My aim was to find a crystal among 9 crystals that contain tin with a minimum direct gap of 0.458 eV, allowing a deviation of 0.030 eV. Each candidate was calculated separately with PBEsol+D3(BJ) in GPAW 26.7.0.

The table below lists the mean nearest-neighbour distance of each candidate, taken from earlier calculations.

```
candidate	mean nearest-neighbour distance (Å)
SnC (P3m1)	2.16
ZnSnO2 (I4mm)	2.08
CsSnAs (P6_3mc)	2.95
KLiSnN2 (P-4m2)	2.22
SnC (P6_3mc)	2.16
Cd3SnTeSe3 (P3m1)	2.67
CdSnO2 (I4mm)	2.15
SnO2 (Fd-3m)	1.91
ZnSnP2 (I-42d)	2.38
```

Earlier results for crystals that contain tin show that those with a larger mean nearest-neighbour distance mostly have a smaller minimum direct gap. I used this to guide my choice.

My first calculation was for SnO2, with a result of 1.740 eV. Because the result was too high, I looked for a larger mean nearest-neighbour distance and chose CsSnAs at 2.95 Å. I got 0.455 eV. So this is the crystal I was searching for, and I stopped at this point.